One candidate at a time, PBE runs in GPAW 26.7.0 look for a crystal among 11 films with (100) faces that contain germanium with a work function of 4.62 eV, within 0.03 eV.

Earlier calculations already provide the mean nearest-neighbour distances of the candidates, shown here:

```
candidate	crystal structure	film	mean nearest-neighbour distance (Å)
Zn3Ge(100)	I4/mmm	4.0 Å	2.77
RhGe(100)	Pnma	8.6 Å	2.47
Si2Ge3Pb(100)	I-4m2	4.1 Å	2.55
CoPtGe2(100)	Pmn2_1	3.6 Å	2.43
Co3PdGe4(100)	C2/m	11.6 Å	2.40
TiVGe2(100)	Immm	5.3 Å	2.59
CeCuAgGe2(100)	I-4m2	4.2 Å	2.59
CoIrSiGe(100)	P2_1	9.4 Å	2.39
NiPdSiGe(100)	Pmn2_1	6.8 Å	2.34
SrSc2HfGe2(100)	I4mm	8.5 Å	2.82
CrGeTe2(100)	Pnnm	10.2 Å	2.78
```

For films with (100) faces that contain germanium, earlier results suggest that the work function is mostly smaller where the mean nearest-neighbour distance is larger, so the choice follows the mean nearest-neighbour distance.

The first candidate, CoPtGe2(100), gives 4.67 eV. The result is too high. Next comes RhGe(100), whose mean nearest-neighbour distance is larger (2.47 Å). It gives 4.61 eV. This crystal is the one the search was looking for.